In this example we had 11 crystals that contain indium and wanted to find one with a minimum direct gap of 1.542 eV, within 0.060 eV. We calculated the minimum direct gap with PBE in CP2K, one candidate at a time. Before these calculations, the crystal structures had been relaxed with PBEsol. To guide the search, we used the mean atomic mass, which was already known for all candidates. The table below gives it.

```
candidate    structure  mean atomic mass (u)
AlInO3            R-3c                    38
YInCu2O4         P-3m1                    49
InAlSb2             Cm                    96
KInS2            I-42d                    55
Sc3In2N5          C2/m                    43
YIn2BN4         I4/mmm                    48
AlGaIn6N8         P3m1                    56
Al3Ga3In2N8         Pm                    39
Al2GaInP4         P3m1                    45
ScAlGaInS6          R3                    45
K2LiInCl6       P4/mmm                    41
```

Our choice was guided by earlier results for crystals that contain indium. In those, a higher mean atomic mass had mostly come with a smaller minimum direct gap.

We started with ScAlGaInS6. Its minimum direct gap was 1.375 eV. The last value was too low, so we looked for a lower mean atomic mass. With 41 u, K2LiInCl6 fit, and it gave 1.654 eV. We drew a straight line through the last two results. It reached the target at a mean atomic mass of about 43 u, so we took Sc3In2N5, the closest remaining candidate at 43 u. It gave 1.509 eV. That was close enough, and we had found the crystal we were after.